To find out at which thickness of a film with (100) faces the minimum direct gap of GeO2 (rutile) equals 2.410 eV to within 0.020 eV, a series of PBE+D3(BJ) calculations was run in CP2K 2026.2. Before these calculations, the structures of the crystals had been relaxed with a different method, PBEsol. Only the settings 6.6, 8.9, 11.1 and 13.3 Å were available for the runs.

The first run, at 8.9 Å, gives 2.199 eV. As the value so far is too low and one run gives no direction, a second calculation at 6.6 Å was carried out, with the result 2.416 eV. As this falls within the allowed deviation from 2.410 eV, the search stopped here, having taken two runs in total.